Finding the shear strain between [0001] and [11-20] that gives Ag (P6_3/mmc) a chosen mean nearest-neighbour distance

For Ag (P6_3/mmc), we search for the shear strain between [0001] and [11-20] that brings the mean nearest-neighbour distance to 2.8538 Å, allowing a deviation of 0.0020 Å. All runs use EAM in LAMMPS 22 Jul 2025. Only the following settings are available for runs: 0, +1.5, +3 and +4.5 %.

A first calculation at 0 % yields 2.8869 Å. The result at the extreme setting exceeds the target, which leaves settings on a single side. Of these, +1.5 % is the next to run, and it returns 2.8863 Å.

The change was in the right direction but too small. Going further, to +3 %, we find 2.8701 Å. Drawing a straight line through the last two results, we expect the target near +4.5 %. We run at +4.5 %, the closest setting available, and obtain 2.8549 Å. Since this is within the tolerance, the search is finished after four runs.